Using LDA in SIESTA, we will calculate the electron affinity of 12 films with (11-20) faces one by one until we find one at 1.951 eV, allowing a deviation of 0.050 eV. The structures used here were relaxed beforehand with a different method, PBE.

The table below collects the band gap for all candidates, known from earlier calculations.

| candidate | crystal structure | film | band gap (eV) |
|---|---|---|---|
| AlInS3(11-20) | R3c | 6.4 Å | 1.06 |
| AlGaInP3(11-20) | P3m1 | 4.0 Å | 1.98 |
| CaIF(11-20) | P6_3/mmc | 8.3 Å | 3.72 |
| AlInCu2Se4(11-20) | P-3m1 | 7.9 Å | 1.61 |
| MgCdTe2(11-20) | P3m1 | 7.0 Å | 2.17 |
| Ga3InSb4(11-20) | R3m | 11.2 Å | 0.44 |
| Al3GaSb4(11-20) | R3m | 4.4 Å | 1.40 |
| AlGaSbP(11-20) | R3m | 8.3 Å | 0.94 |
| Ga2SbAs(11-20) | R3m | 8.5 Å | 0.77 |
| Al2PN(11-20) | P3m1 | 7.0 Å | 1.46 |
| NaS(11-20) | P6_3/mmc | 6.8 Å | 1.13 |
| AlP(11-20) | wurtzite | 7.8 Å | 1.85 |

Among films with (11-20) faces, those with a larger band gap have mostly shown a smaller electron affinity in earlier results. That rule guides the choice here.

Starting with Ga3InSb4(11-20), the calculation yields 4.186 eV. Because the result is too high, we choose MgCdTe2(11-20), whose band gap of 2.17 eV is larger. Its result is 3.579 eV. The value lies above the target. A crystal with a larger band gap is therefore next: CaIF(11-20), whose band gap is 3.72 eV. It gives 1.922 eV. Here CaIF(11-20) reaches 1.922 eV and meets the target. In total, three runs were needed.